# Which biaxial strain in the (010) plane gives the target density in La2AlGa3Ni2 (Amm2)

Which biaxial strain in the (010) plane gives La2AlGa3Ni2 (Amm2) a density of 6.24 g/cm³, within 0.03 g/cm³? This is found by calculation, with MACE-MPA-0 in MACE 0.3.16. Calculations are limited to -3, -1.5, 0, +1.5 and +3 %.

First run at 0 %: the result is 6.47 g/cm³.

So far the result is too high. It is known that stretching a crystal usually lowers its density. The search therefore moves to +1.5 %, which gives 6.34 g/cm³.

A straight line through the last two runs reaches the target at about +2.7 %. The nearest available setting, +3 %, gives 6.23 g/cm³.

This is close enough: 6.23 g/cm³ at +3 %. Three runs were needed.

All runs described above, in the order they were made:

```
strain (%)  density (g/cm³)
0                      6.47
1.5                    6.34
3                      6.23
```